The goal is a band gap of 1.279 eV, within 0.200 eV, and the candidates are 9 crystals of two elements. Calculations with G0W0@PBE in VASP 6.6.1 are done for one candidate at a time. The structures used here come from an earlier relaxation with r2SCAN+D3(BJ). The following table gives the mean atomic mass of every candidate. These values are known beforehand.

| candidate | structure | mean atomic mass (u) |
|---|---|---|
| LiCl | rock salt | 21.2 |
| Sb2S3 | C2/m | 67.9 |
| SiS2 | Ibam | 30.7 |
| PI3 | P6_3 | 102.9 |
| CdCl2 | R-3m | 61.1 |
| ZrCl4 | P2/c | 46.6 |
| InSe | P6_3/mmc | 96.9 |
| GaSe | P6_3/mmc | 74.3 |
| HfSe2 | CdI2 type | 112.1 |

For crystals of two elements, earlier results indicate that the band gap is mostly smaller where the mean atomic mass is higher. The choice of candidates follows this trend.

1. Starting with GaSe, the calculated band gap is 1.883 eV.
2. The result is above the target. We therefore move to a crystal with a higher mean atomic mass, namely InSe (96.9 u), which gives 1.095 eV.

That value is close enough to 1.279 eV, so this crystal is the one sought, found after two runs.